Matching a target transverse speed of sound within a set of crystals that contain iron

The task is to identify, among 12 crystals that contain iron, a crystal whose transverse speed of sound equals 3.016 km/s within 0.050 km/s. Calculations are performed with EAM in LAMMPS 22 Jul 2025 for one candidate at a time.

For every candidate the mean atomic mass is known in advance, and it is given in the table below.

| candidate | mean atomic mass (u) |
|---|---|
| FeCo4Ni4 (I4/mmm) | 58.48 |
| ZrAlFe4 (Pmma) | 56.93 |
| FeNi2Pt3 (P2/m) | 126.41 |
| Fe5Co2 (Fmmm) | 56.73 |
| Fe2Ni4PdPt (Pmmm) | 81.00 |
| FeNi2Pt (Pm) | 92.08 |
| Fe2Pd3Pt3 (P4mm) | 127.02 |
| FeCoNi2 (Pmma) | 58.04 |
| Fe6CoNi (P4/mmm) | 56.59 |
| TaFe2 (cubic Laves) | 97.55 |
| Fe3Co (Immm) | 56.62 |
| TaFe (CsCl type) | 118.40 |

Since earlier results for crystals that contain iron show a lower transverse speed of sound mostly accompanying a higher mean atomic mass, this relation serves as a guide in the search.

The first candidate is FeCo4Ni4, for which the transverse speed of sound comes out as 2.788 km/s.

Because the last result is too low, we move to Fe3Co, whose mean atomic mass of 56.62 u is lower. The calculation yields 3.035 km/s.

This lies within the tolerance around the target of 3.016 km/s, so this crystal is the one sought, found after two runs.